**The bulk modulus of crystals of space group C2/m that contain nitrogen and the search for a target value**

This section identifies which of 12 crystals of space group C2/m that contain nitrogen has a bulk modulus of 163 GPa, within 4 GPa. We calculated candidates one by one with SevenNet-l3i5 in SevenNet.

The candidates and their mean nearest-neighbour distance, taken from earlier calculations, are given below.

```
candidate    mean nearest-neighbour distance (Å)
Hf2NbVN4                                   2.163
Sc3In2N5                                   2.283
Al10GaInN12                                2.002
HfTi4N5                                    2.111
Ga3AlN4                                    2.083
Y6ScAlN8                                   2.362
TiNb2N3                                    2.157
Zr4HfN5                                    2.261
Sr2HfSnN4                                  2.349
Zr3CN2                                     2.305
Sc4InN5                                    2.250
ZrHfTi2N4                                  2.180
```

Earlier results for crystals of space group C2/m that contain nitrogen show that those with a larger mean nearest-neighbour distance mostly have a lower bulk modulus. We used this to guide the choice.

We began with Zr4HfN5, which gives 244 GPa. To lower the result, we chose Y6ScAlN8, whose mean nearest-neighbour distance is larger (2.362 Å). This gives 163 GPa. It is therefore the crystal we were looking for. The search took two runs.